Calculations with r2SCAN in VASP 6.6.1 are used to identify which of 13 films with (010) faces that contain sulfur has an electron affinity of 3.73 eV, to within 0.04 eV. They are done one candidate at a time. Structural relaxation was carried out beforehand, with PBE.

The following table gives the band gap of the candidates, as obtained in earlier calculations.

| candidate | crystal structure | film | band gap (eV) |
|---|---|---|---|
| Na2S(010) | Pnma | 10.8 Å | 2.4 |
| Mg2TeS(010) | Cm | 10.8 Å | 2.9 |
| SnPb2SeS2(010) | Cm | 4.3 Å | 1.7 |
| NaBiS2(010) | Fdd2 | 8.8 Å | 1.5 |
| BaSeS(010) | Cc | 4.9 Å | 2.0 |
| CuAsS(010) | Pnma | 5.7 Å | 1.1 |
| GeSnTeS(010) | Cm | 8.4 Å | 1.0 |
| Pb6SeS5(010) | C2/m | 12.8 Å | 1.4 |
| Ge2TeS(010) | Cm | 12.1 Å | 1.1 |
| SnS(010) | Pnma | 6.0 Å | 1.0 |
| GaCuSeS(010) | Cc | 7.8 Å | 1.4 |
| Ge3TeSeS(010) | Cm | 4.0 Å | 1.1 |
| SnPbTeS(010) | Cm | 4.4 Å | 1.5 |

The choice is guided by earlier results for films with (010) faces that contain sulfur, which show that those with a larger band gap mostly have a smaller electron affinity.

1. We begin with Ge3TeSeS(010), which gives 4.13 eV.
2. Since the value lies above the target, NaBiS2(010) follows, with its larger band gap of 1.5 eV. It yields 3.73 eV.

The result for NaBiS2(010), 3.73 eV, is close enough to the target, and the search is complete.